We require a crystal, from 16 films that contain oxygen, whose work function is 4.51 eV (tolerance 0.10 eV). Each candidate is calculated in turn with Quantum ESPRESSO 7.5 at the PBEsol level. Previous calculations provide the mean nearest-neighbour distance for each candidate, as follows.

```
candidate       crystal structure                     film  mean nearest-neighbour distance (Å)
Sr2CuO3(010)                 Immm                    5.9 Å                               2.0982
RhO2(100)                  rutile                    4.5 Å                               1.9195
BaFe2S2O(100)                Pmmn                    7.7 Å                               2.0734
TiRuO4(100)                  Cmmm                    6.4 Å                               1.8733
VO2(100)                 P4_2/mnm                   11.3 Å                               1.8420
CoPtSeO(11-20)                R3m                    4.6 Å                               1.9941
NbRuO4(100)                  Cmmm                    9.7 Å                               1.9435
SrRuO3(001)                  Pnma                    8.3 Å                               2.0262
MgNi2O3(10-10)              P-3m1                    5.1 Å                               1.8703
Hf2V2SeO7(010)                  –  13 Å, Se at the surface                               1.9926
LaTiO3(001)                  Pnma                    5.5 Å                               2.0060
Ba2RuO4(001)               I4/mmm                   13.3 Å                               2.2077
IrWO4(010)                   Cmmm                    6.7 Å                               1.9643
BaSrCuO3(001)                   –  13 Å, Sr at the surface                               2.1543
WMoO4(100)                   Cmmm                    7.0 Å                               1.9201
V2O3(0001)                   R-3c                    7.1 Å                               1.8561
```

In films that contain oxygen, earlier calculations show the work function tending to be smaller when the mean nearest-neighbour distance is larger. Candidates are chosen with this in mind.

The first candidate is TiRuO4(100), with a work function of 5.70 eV. Being too high, this points towards a larger mean nearest-neighbour distance. The candidate IrWO4(010), with a mean nearest-neighbour distance of 1.9643 Å, gives 5.56 eV. The value exceeds the target. We therefore moved to SrRuO3(001), whose mean nearest-neighbour distance is larger at 2.0262 Å, and obtained 4.54 eV. The result lies within tolerance of the target of 4.51 eV, so the search closes with this crystal.